Using the biaxial strain in the (100) plane to reach a given mean nearest-neighbour distance for SiSe2 (Ibam)

We look for the biaxial strain in the (100) plane that brings the mean nearest-neighbour distance of SiSe2 (Ibam) to 2.302 Å, with a tolerance of 0.001 Å, using PET-OMat-S+D3(BJ) calculations in UPET. The runs are restricted to -1.5, 0, +1.5 and +3 %, and no other settings can be used.

The first run, at 0 %, gives 2.297 Å. The value so far is too low. Since stretching a crystal usually moves its atoms apart, the next setting should be +3 %, which gives 2.308 Å. A straight line through the last two runs reaches the target at about +1.4 %. The nearest available setting is +1.5 %, which gives 2.302 Å. The target of 2.302 Å is met within the tolerance, and the search ends here.